We look for a crystal with a band gap of 3.761 eV, allowing 0.090 eV, among 9 crystals that contain aluminium. One candidate at a time is calculated with LDA in PySCF 2.15.1. All structures were first relaxed with PBEsol. Only then were the listed properties calculated, with a different method.

Before the search begins, the mean atomic mass is already available for every candidate, as shown below.

```
candidate   structure  mean atomic mass (u)
Al4AsP3         P-4m2                 34.47
ZrAl           P4/mmm                 59.10
AlInO3            R3c                 37.96
AlIn4As3P2      I-4m2                 77.30
AlW3C2       P6_3/mmc                100.42
Sr2AlSbO6       Fm-3m                 42.00
AlGa3AsP3        P3m1                 50.50
Al2GaBN4           Pm                 23.82
Al4As3N         P-43m                 43.34
```

Within crystals that contain aluminium, the band gap has mostly been smaller where the mean atomic mass is higher, according to earlier results. This rule, limited to crystals that contain aluminium, steers the choice of candidates.

For AlIn4As3P2, the first candidate, the calculated band gap is 0.237 eV. The value is too low. A lower mean atomic mass should help, so Al2GaBN4 (23.82 u) is next. Its result is 3.747 eV. That is within the tolerance of the target, and this crystal is the one we wanted.